# Determination of the biaxial strain in the (001) plane at which Fe5Co4Ni (Cmmm) attains a given mean nearest-neighbour distance

At what biaxial strain in the (001) plane does the mean nearest-neighbour distance of Fe5Co4Ni (Cmmm) come to 2.429 Å? A result within 0.001 Å is accepted, and each run is made with PBEsol in VASP. It is assumed that runs are possible at 0, +0.8, +1.6 and +2.4 % and at no other settings.

The search is begun at 0 %, where 2.415 Å is found. The next setting is fixed by the observation that stretching a crystal usually moves its atoms apart. As the present value is too low, the run is made at +0.8 %. It gives 2.418 Å.

Since the last step did not go far enough, +1.6 % is tried next, in the same direction. The result is 2.423 Å. A straight line through the last two runs reaches the target at about +2.56 %. The nearest available setting is +2.4 %, which gives 2.429 Å. This is within the tolerance, and the search is ended.

All runs described above are listed below in the order in which they were carried out.

| strain (%) | mean nearest-neighbour distance (Å) |
|---|---|
| 0 | 2.415 |
| 0.8 | 2.418 |
| 1.6 | 2.423 |
| 2.4 | 2.429 |